Search over share of Al replaced by Ga for a chosen lattice parameter a of AlAgSe2 (P-4m2)

For AlAgSe2 (P-4m2), the share of Al replaced by Ga that gives a lattice parameter a of 3.9478 Å, within 0.0007 Å, is sought with r2SCAN calculations in the unnamed plane-wave code. The search is limited to runs at 0, 33.3, 66.7 and 100 %.

At 100 %, the result is 3.9533 Å.
The first run used the extreme setting and gave a value that is too high, so only settings on one side remain. The next is 66.7 %, which gives 3.9474 Å.
The result lies within tolerance, and the search is complete after two runs.